The question considered is which biaxial strain in the (001) plane brings the density of Ge2SnO6 (C2) to 4.326 g/cm³, with a tolerance of 0.020 g/cm³. It is answered by PET-OMat-S calculations in UPET. The search is restricted to the computed settings, namely -2.4, -1.2, 0, +1.2 and +2.4 %.

The search begins at 0 %, where the result is 4.249 g/cm³.
As stretching a crystal usually lowers its density, and the value obtained so far was too low, the search continued with -1.2 %. The result was 4.325 g/cm³.
As the result falls within the tolerance, the search is complete.